This search seeks the biaxial strain in the (001) plane at which the mean nearest-neighbour distance of Si (Cmcm) equals 2.340 Å within 0.002 Å, computed with PET-OMat-S in UPET. Calculations are available only at -2.25, -1.5, -0.75 and 0 %.

At 0 %, the result is 2.353 Å. The value is too high. Since stretching a crystal usually moves its atoms apart, the next setting is -0.75 %, which gives 2.341 Å. This is within tolerance, and the search ends.